Searching crystals that contain sulfur for a target volume per atom

Among 10 crystals that contain sulfur, we look for a crystal whose volume per atom equals 13.737 Å³ within 0.400 Å³. Each candidate is calculated in turn with PBEsol in VASP.

The table below lists the mean atomic mass of each candidate, which is known beforehand.

```
candidate,structure,mean atomic mass (u)
LiGa2CuS4,I-4,42
CoPdSO,R3m,53
InAgS2,Aem2,72
CoS2,Pnnm,41
CoSbS3,P4mm,55
Sn2Pb3Se4S,R3m,121
CoCuSO,Cm,43
ZnAg2SnS4,Ama2,66
LiCu4S4,P-3m1,43
LiInS2,I4_1/amd,46
```

Earlier results for crystals that contain sulfur show that those with a higher mean atomic mass mostly have a larger volume per atom, and this trend guides the choice among the candidates.

The search begins with CoSbS3, which yields 18.586 Å³. To bring the value down, we select CoS2, whose mean atomic mass of 41 u is lower, and obtain 13.617 Å³. This crystal is the one sought, and the search ends.